## Finding the biaxial strain in the (110) plane that gives InAgS2 (I-42d) the wanted density

The question here is at which biaxial strain in the (110) plane the density of InAgS2 (I-42d) reaches 5.134 g/cm³, within 0.007 g/cm³. We answer it with PBEsol calculations in the unnamed plane-wave code. Runs can only be done at the following settings: -3, -2, -1 and 0 %.

We start at 0 % and get 4.992 g/cm³. We know that stretching a crystal usually lowers its density. With the current value too low, that points toward -1 %, which comes out at 5.039 g/cm³. The last two runs, joined by a straight line, point to about -3.0 %. So we take -3 %, the closest available setting, which gives 5.136 g/cm³. That lands within the tolerance, so we are done after three runs.

For reference, this is the full list of runs, oldest first:

| strain (%) | density (g/cm³) |
|---|---|
| 0 | 4.992 |
| -1 | 5.039 |
| -3 | 5.136 |